This entry determines the pressure at which AlCuAg (P3m1) attains a mean nearest-neighbour distance of 2.591 Å, within a tolerance of 0.003 Å. The calculations use r2SCAN and were run in the unnamed plane-wave code. Only the settings 0, 3, 6 and 9 GPa are accessible to calculation.

Starting at 0 GPa, one obtains 2.611 Å. The value obtained so far is too high. Since pressure usually brings the atoms closer together, the next run is made at 3 GPa, which gives 2.592 Å. The deviation from the target is within the tolerance, and the search ends here.